### Searching crystals that contain silver for a chosen Grüneisen parameter

Which of 11 crystals that contain silver has a Grüneisen parameter of 2.188, within 0.050? We calculate the Grüneisen parameter of one candidate at a time with PET-OMAD-S in UPET 0.3.1. The table below shows the formation energy of every candidate, taken from earlier calculations.

| candidate | structure | formation energy (eV/atom) |
|---|---|---|
| BaAgAs | P6_3/mmc | -0.7718 |
| ScAlAg2 | Heusler | -0.3620 |
| AlAgSe2 | I-42d | -0.5682 |
| Y2AgAu | Heusler | -0.6073 |
| Sc4AgRh3 | Im-3m | -0.7984 |
| Ag3Pd | Cu3Au type | -0.0409 |
| ScInAg2 | Heusler | -0.3593 |
| AgRu3 | P4/mmm | 0.3722 |
| AgAu3 | Cu3Au type | -0.0428 |
| Al3Ag | I4/mmm | 0.0289 |
| Y3Ag2Ir | P-3m1 | -0.5169 |

In earlier results for crystals that contain silver, candidates whose formation energy is higher mostly have a Grüneisen parameter that is larger. This guides which one the search tries.

First up is Y3Ag2Ir, yielding 1.770. The result falls short. The next candidate, ScInAg2, has a higher formation energy of -0.3593 eV/atom and yields 2.245. On a straight line, the target sits at a formation energy around -0.3782 eV/atom. We pick ScAlAg2, whose formation energy of -0.3620 eV/atom comes closest, and obtain 2.156. This crystal fits the target, and the search finishes after three runs.